At which biaxial strain in the (001) plane does the minimum direct gap of ZnP2O6 (Cc) reach 4.84 eV, within 0.01 eV? Calculations with PBEsol in VASP answer this. Only the settings -1, 0, +1 and +2 % are available for runs.

We start at +1 %. The result is 4.80 eV. This lies below the target. To learn which way to go, a second run follows at +2 %. It yields 4.76 eV. Drawing a straight line through the last two results gives about 0.0 %. The run at 0 %, the nearest setting, yields 4.84 eV. This is within the tolerance, and the search ends.